Using PBE in PySCF 2.15.1, we vary the biaxial strain in the (0001) plane for SiO2 (P3_121) until its minimum direct gap comes to 6.149 eV, within 0.005 eV. The crystal structures were relaxed beforehand with PBEsol. Runs are possible only at the following settings: -3, -2, -1 and 0 %.

We start at 0 % and obtain 6.061 eV. Starting from an extreme setting gave a value that is too low. That leaves settings on one side only, and the next run, with -1 %, gives 6.098 eV. A straight line through the two latest results hits the target at about -2.4 %. The closest setting is -2 %, with a result of 6.130 eV. From the last two runs, a linear estimate places the target at about -2.6 %. At -3 %, the nearest available setting, we obtain 6.152 eV. The result lies within the tolerance, and the search is done after four runs.

All of the runs mentioned so far are collected below in the order they were made.

```
strain (%)  minimum direct gap (eV)
0                             6.061
-1                            6.098
-2                            6.130
-3                            6.152
```